### Finding the biaxial strain in the (010) plane that gives ZnBeTeSe (Pmm2) the volume per atom we want

We want the biaxial strain in the (010) plane at which the volume per atom of ZnBeTeSe (Pmm2) reaches 21.42 Å³, within 0.06 Å³, and we find it with PBEsol calculations in the unnamed code. The runs are limited to -3, -2, -1 and 0 %, and nothing in between.

The first run, at 0 %, gives 22.13 Å³. Right now we are too high. Here the physics helps: stretching a crystal usually gives it more volume. That points us to -2 %, which gives 21.55 Å³. We're heading the right way and need to go further, so we run -3 % and get 21.27 Å³. The results for the neighbouring settings -3 % and -2 % straddle 21.42 Å³, but neither comes within the tolerance. -2 % is the closer of the two and gives 21.55 Å³. Joining the two results with a straight line, we reach 21.42 Å³ at about -2.5 %.